# LiICl2 (R-3m): the pressure that gives a chosen volume per atom

At which pressure does the volume per atom of LiICl2 (R-3m) reach 31.3 Å³, within 0.3 Å³? Calculations with PBE+D4 in CP2K answer this. Calculations can be done at 0, 1.5, 3 and 4.5 GPa and at no other setting.

The search begins at 3 GPa, with a result of 26.0 Å³. It is known that pressure lowers the volume per atom. With the current value too low, the search continues at 0 GPa, which yields 31.5 Å³.

The result lies close enough to 31.3 Å³, so the search stops after two runs. By interpolation between the runs, exactly 31.3 Å³ corresponds to about 0.11 GPa.